The aim is to find the biaxial strain in the (100) plane at which the density of Ga2Tl2Te3Se (Fmm2) reaches 7.611 g/cm³, within 0.020 g/cm³. This is determined from LDA calculations in CP2K 2026.2. Results can be obtained for -1, 0, +1 and +2 %, and for no setting in between or beyond.

A first run at +2 % yields 7.271 g/cm³. The last result is too low. Given that stretching a crystal usually lowers its density, the search moves to 0 %. This setting yields 7.491 g/cm³. A straight line through the last two runs reaches the target at about -1.1 %. The nearest available setting is -1 %, which gives 7.602 g/cm³. This is within the tolerance, and the search ends here.